Among 10 crystals of space group P1 that contain sulfur, one with a mean nearest-neighbour distance of 2.556 Å (tolerance 0.008 Å) is sought. Each candidate is calculated in turn with PBEsol in VASP. Known mean atomic mass of each candidate:

```
candidate      mean atomic mass (u)
ZnCd3SeS3                     72.22
ZnCu2SnSe2S2                  66.66
MgZn5Hg2Te4S4                 86.94
Na6B2Se5S                     41.89
Zn3Cd3Te4SeS                  96.23
ZnCu2SnTe3S                   90.76
Li6Sb2Se5S                    50.86
Ba2SeS3                       74.97
InCuSeS                       72.35
KNa3H4S4                      20.03
```

For crystals of space group P1 that contain sulfur, earlier results link a higher mean atomic mass mostly to a larger mean nearest-neighbour distance. The next candidate is picked accordingly.

The first run, for Li6Sb2Se5S, gives 2.539 Å. Below the target, so a higher mean atomic mass is needed: ZnCu2SnSe2S2, at 66.66 u, gives 2.329 Å. The result for ZnCu2SnSe2S2 moved away from the target, against the rule of thumb, so mean atomic mass is not all that counts. The search continues. Being below the target, this calls for a higher mean atomic mass. Zn3Cd3Te4SeS, at 96.23 u, gives 2.555 Å. This matches 2.556 Å within the tolerance, so this crystal is the one looked for.